Matching a target mean nearest-neighbour distance within a set of crystals that contain oxygen

Using the unnamed code with LDA+U, we go through 16 crystals that contain oxygen, one at a time, to find a mean nearest-neighbour distance of 1.9983 Å within 0.0200 Å. Here are the candidates together with their known mean atomic mass.

| candidate | mean atomic mass (u) |
|---|---|
| KHf2BiO6 (I-42m) | 70.1 |
| ZrHfO4 (P-4m2) | 55.6 |
| V2CoO4 (spinel) | 32.1 |
| La2MgSiO6 (R-3) | 42.6 |
| Sc2InCu3O6 (C2/m) | 40.9 |
| LiYO2 (P6_3/mmc) | 32.0 |
| CoNi2O4 (spinel) | 34.3 |
| ZrSiN2O (P2_1) | 32.7 |
| Cu2O (Pn-3m) | 47.7 |
| SrCaHf2O6 (P4/mmm) | 58.1 |
| KGe2BiO6 (I-42m) | 48.9 |
| ScIn2Cu3O6 (C2/m) | 46.8 |
| TiSiN2O (P2_1) | 24.0 |
| HfTiPb2O6 (P4/mmm) | 73.7 |
| Al4O5 (Cmcm) | 20.9 |
| La2MgHfO6 (R-3) | 57.7 |

Earlier results give us a hint for crystals that contain oxygen. Those whose mean atomic mass is higher mostly have a mean nearest-neighbour distance that is larger, so we pick candidates with that in mind.

1. The search begins with ZrHfO4, which gives 2.0604 Å.
2. Too high. We move to KGe2BiO6, whose mean atomic mass is lower at 48.9 u, and get 2.0107 Å.

That matches the target of 1.9983 Å, so this is the crystal we were looking for, found after two runs.